### Searching over the biaxial strain in the (001) plane for a wanted density of Na2Li4HgPb (P4/mmm)

This search concerns Na2Li4HgPb (P4/mmm). We want its density to come to 4.826 g/cm³, within 0.008 g/cm³, by choosing the biaxial strain in the (001) plane. Each setting is calculated with PBEsol in VASP. The calculations can be done only at -0.8, 0, +0.8 and +1.6 %.

A first run at 0 % gives 4.877 g/cm³.

The last result was too high. The next step follows from the fact that stretching a crystal usually lowers its density. We therefore try +0.8 %. The run gives 4.828 g/cm³.

At +0.8 %, the result is 4.828 g/cm³. This lies within the tolerance. The search ends after two runs.